Calculations with r2SCAN in VASP 6.6.1 search 8 films with (111) faces that contain chlorine for an electron affinity of 3.20 eV, within 0.10 eV. One candidate is calculated at a time. Earlier calculations provide the mean nearest-neighbour distance of all candidates. They are collected in the table below.

| candidate | crystal structure | film | mean nearest-neighbour distance (Å) |
|---|---|---|---|
| Cs2TeCl6(111) | Fm-3m | 6.0 Å | 2.79 |
| BaCl2(111) | fluorite | 16.7 Å | 3.16 |
| Cs2SnCl6(111) | Fm-3m | 11.9 Å | 2.72 |
| Rb2SnCl6(111) | Fm-3m | 5.8 Å | 2.66 |
| CaCl2(111) | fluorite | 7.6 Å | 2.90 |
| Si3Cl(111) | – | 9 Å, H-capped, Cl at the surface | 2.21 |
| Rb2PdCl6(111) | Fm-3m | 22.8 Å | 2.59 |
| Rb2TeCl6(111) | Fm-3m | 18.3 Å | 2.77 |

In films with (111) faces that contain chlorine, the mean nearest-neighbour distance and the electron affinity mostly move in opposite directions, as earlier results show. Those with a larger mean nearest-neighbour distance thus tend to have a smaller electron affinity. This guided the search. First, CaCl2(111) is tried. It gives an electron affinity of 1.83 eV. This is too low. A crystal with a smaller mean nearest-neighbour distance is next. This is Rb2PdCl6(111), with a mean nearest-neighbour distance of 2.59 Å. It gives 5.50 eV. By a linear estimate, the target lies at a mean nearest-neighbour distance of about 2.78 Å. The nearest candidate left is Rb2TeCl6(111) (2.77 Å). It gives 3.44 eV. A linear estimate from the last two results gives a mean nearest-neighbour distance of about 2.79 Å. The closest remaining crystal is Cs2TeCl6(111), at 2.79 Å. Its result is 3.14 eV. This crystal is therefore the one sought.